The task is to identify which of 10 crystals of space group I-4m2 has a formation energy of -2.489 eV/atom, within 0.100 eV/atom. The formation energy is calculated with WC in SIESTA, one candidate at a time.

Earlier calculations provide the volume per atom for every candidate, as given in the following table.

| candidate | volume per atom (Å³) |
|---|---|
| In3SbAs2 | 30.636 |
| GeSb2Se4 | 25.994 |
| In3SbN2 | 21.249 |
| Al2AgAsSe2 | 24.234 |
| BaGaCuP2 | 19.933 |
| ZrHf2TaN4 | 11.310 |
| In2AgAsSe2 | 28.280 |
| HfTiSiGeO8 | 10.655 |
| GeBiSbTe4 | 32.198 |
| MgCu2SeS2 | 20.058 |

For crystals of space group I-4m2, earlier results indicate that the formation energy is mostly higher where the volume per atom is larger. This trend is used to choose the next candidate.

For In3SbN2, the first candidate, the formation energy comes out as 0.099 eV/atom. The value is above the target. A smaller volume per atom is therefore sought, and HfTiSiGeO8 (10.655 Å³) is calculated next, giving -2.890 eV/atom. According to a linear estimate based on the last two results, the target corresponds to a volume per atom of about 12.076 Å³. ZrHf2TaN4, at 11.310 Å³, is the closest candidate remaining and gives -1.956 eV/atom. The screening stops here without a result. Taken together, the computed values and the selection rule indicate a volume per atom between 10.655 Å³ and 11.310 Å³ for the wanted crystal, and none of the candidates still untried lies in that range. The value closest to the target of -2.489 eV/atom was -2.890 eV/atom, obtained for HfTiSiGeO8.